The question was at which share of Pd replaced by Pt the lattice parameter c of Cs2Pd3Se4 (Fmmm) reaches 13.693 Å, to within 0.020 Å. I've tried to answer it with rev-vdW-DF2 calculations in CP2K 2026.2. The set-up only allows runs at 0, 33.3, 66.7 and 100 %, so I can't check any intermediate values.

At 0 %, the starting point, the result was 14.134 Å. The first run used a setting at one end of the range, and its result was too high. That leaves only the settings on one side, so I tried 33.3 % next, which gave 13.987 Å.

Fitting a straight line to the last two runs points to about 100 %. The run at 100 %, as close to that as the settings allow, gave 13.707 Å. That falls within the tolerance, so no further runs were needed.